Question: what pressure gives Cr2O3 (R-3c) a volume per atom of 9.53 Å³, within 0.02 Å³? The runs below use rigid-ion Morse as implemented in LAMMPS. Runs are available at 0, 2.5, 5, 7.5 and 10 GPa and at no other settings.

Run one, at 0 GPa: 9.82 Å³. Result so far: too high. It is known that pressure lowers the volume per atom, which points to 5 GPa. That run gives 9.62 Å³. Drawing a straight line through the last two results puts the target near 7.2 GPa. At 7.5 GPa, the nearest setting, I obtain 9.53 Å³. The value is close enough to 9.53 Å³, so I end the search after three runs.

Below are the runs described above, listed from first to last.

```
pressure (GPa)  volume per atom (Å³)
0                               9.82
5                               9.62
7.5                             9.53
```